### BP (zinc blende): setting the band gap by strain along [001] under uniaxial stress

Our goal here: a band gap of 1.11 eV for BP (zinc blende), within 0.02 eV, by choosing the right strain along [001] under uniaxial stress. All runs are done with r2SCAN in the unnamed plane-wave code. Runs can only be done at the following settings: -2.4, -1.6, -0.8 and 0 %.

The first setting is 0 %, which gives 1.41 eV.

The first run used the setting at one end of the range, and its result was already too high. That leaves only the settings on one side, so the next run uses -1.6 %, which gives 1.10 eV.

That is close enough to 1.11 eV, and the search ends after two runs.